### Mean nearest-neighbour distance across crystals of four elements: progress toward a match

We set out to find which of 14 crystals of four elements has a mean nearest-neighbour distance of 2.196 Å, within 0.030 Å, calculating the mean nearest-neighbour distance with PBE in GPAW for one candidate at a time.

We started from the known mean atomic mass of all candidates, given in the table below.

| candidate | structure | mean atomic mass (u) |
|---|---|---|
| Li4Cd2SnPb | R-3m | 72.31 |
| Li2Mg3As2S | P4/mmm | 33.59 |
| Ti2TaCrC4 | Cmmm | 47.09 |
| VCrCl2F6 | Fm-3m | 28.78 |
| TiCoNiSi6 | P3m1 | 37.11 |
| GePbTeS | Pmmn | 109.87 |
| Mg2MoAs2F | P-6m2 | 52.23 |
| Ti4CoNi3Si4 | Pm | 44.90 |
| Be4CdTe4S | Imm2 | 69.09 |
| Sc2TaBiN4 | P-6m2 | 66.98 |
| ScInSnC2 | P-4m2 | 60.50 |
| NaInGeS4 | P6_3 | 48.38 |
| ZnPbTeSe | P3m1 | 119.79 |
| WSiGeS6 | P2 | 52.99 |

The selection was guided by the trend seen earlier for crystals of four elements, in which a higher mean atomic mass mostly comes with a larger mean nearest-neighbour distance.

Our starting point was Ti2TaCrC4, for which the calculation gave 2.142 Å.

That was lower than wanted, so the search continued with WSiGeS6, which has a higher mean atomic mass at 52.99 u. Its result was 2.186 Å.

This is the crystal that was sought, so the search ended here after two runs.